Selecting from point defects in crystals that contain aluminium a crystal of given substitution energy

We seek, among 12 point defects in crystals that contain aluminium, a crystal with a substitution energy of 1.14 eV to within 0.08 eV. Each candidate is calculated in turn with PET-OMat-S, using UPET.

Previous calculations have already established the change in volume per atom of the candidates, and these values are listed here.

```
candidate,crystal structure,defect,change in volume (%)
Al4CuRu,I422,"Ga-doped, cell of 24 atoms",1.04
ScAl2InN4,I-4,"Sn-doped, cell of 32 atoms",-0.36
Al5Cu3Ru2,P4/mmm,"Sn-doped, cell of 40 atoms",1.32
ScZnAlO4,R3m,"In-doped, −3% biaxial strain in the (0001) plane, cell of 28 atoms",2.08
AlCu,R-3m,"Mn-doped, cell of 32 atoms",0.08
AlIn2SbP2,I-4m2,"Pb-doped, cell of 30 atoms",1.07
AlAs,I-4m2,"Ge-doped, −1% biaxial strain in the (001) plane, cell of 54 atoms",0.30
Al4Co2NiIr,P4/mmm,"Zn-doped, cell of 32 atoms",1.33
AlGaPN,R3m,"Se-doped, cell of 28 atoms",1.22
Al2SbP,P-4m2,"Zn-doped, cell of 32 atoms",-0.18
Al2CS,R3m,"N-doped, −2% biaxial strain in the (0001) plane, cell of 28 atoms",-0.56
Ti2NbAl12Mo,Pmmm,"Ga-doped, cell of 32 atoms",0.07
```

For point defects in crystals that contain aluminium, earlier results suggest a simple guide: a larger change in volume per atom usually comes with a higher substitution energy. The choice of candidates follows this rule. A first calculation, for Ge-doped AlAs, gives 1.56 eV. The value is above the target, and the next candidate is therefore Ga-doped Ti2NbAl12Mo, whose change in volume per atom of 0.07 % is smaller. Its result is -0.04 eV. Taking the last two results as lying on a straight line, one expects the target near a change in volume per atom of 0.24 %. We therefore calculate Mn-doped AlCu, whose change in volume per atom of 0.08 % is the closest left, and obtain 0.12 eV. The search ends after three runs without a crystal that meets the requirement. Both the values obtained and the guiding rule indicate that a change in volume per atom between 0.08 % and 0.30 % would be needed, yet no untried candidate has a change in volume per atom in that range. Of the crystals examined, Ge-doped AlAs came nearest, with 1.56 eV.